### The pressure needed for a chosen change in volume per atom in H2C3S2 (P2_1/c)

Target: a change in volume per atom of −15.67 % for H2C3S2 (P2_1/c), with a tolerance of 0.60 %. We vary the pressure and calculate each case with r2SCAN+D3(BJ) in the unnamed code. Any run has to use one of 2, 4, 6 and 8 GPa. Settings in between are not available.

The first calculation is at 2 GPa, and it gives −10.28 %. The first run used an end of the available range and gave a value above the target. Only settings on one side remain, so 4 GPa is run next. It gives −15.75 %. That is inside the tolerance. No further runs are needed. An interpolation between the runs puts the exact target, −15.67 %, near 3.97 GPa.